**Adjusting the pressure to reach a target minimum direct gap in MgS (rock salt)**

Here it is shown how the pressure can be found at which the minimum direct gap of MgS (rock salt) equals 5.333 eV to within 0.050 eV. Each run is a calculation with r2SCAN+D3(BJ) in VASP 6.6.1. The choice of settings is limited, since a run can be set up only at 0, 5, 10 and 15 GPa.

At 0 GPa, the first run gives 4.831 eV. The search was started at an extreme setting, and the result came out too low. Only one direction is left open. With 5 GPa, the next run yields 5.311 eV. The required accuracy has been reached, and the search is finished with two runs.